**Finding the biaxial strain in the (001) plane at which MnCd2Te2Se (Imm2) reaches a target volume per atom**

Target: a volume per atom of 30.59 Å³ (tolerance 0.03 Å³) for MnCd2Te2Se (Imm2), to be reached by adjusting the biaxial strain in the (001) plane. Method PBEsol, code VASP 6.6.1. The available settings are -3, -2, -1 and 0 %, and runs at any other setting are not possible.

At 0 %, the result is 30.70 Å³.

Value too high. The correction follows from the fact that stretching a crystal usually gives it more volume, so −2 % is run next and gives 30.35 Å³.

The last two results, joined by a straight line, reach the target at about −0.6 %. At −1 %, the nearest available setting, the result is 30.53 Å³.

No setting meets the tolerance. −1 % and 0 % are neighbours and bracket the target of 30.59 Å³, but neither result is close enough. The closest is −1 %, with 30.53 Å³. Linear interpolation between the two reaches 30.59 Å³ at about −0.6 %.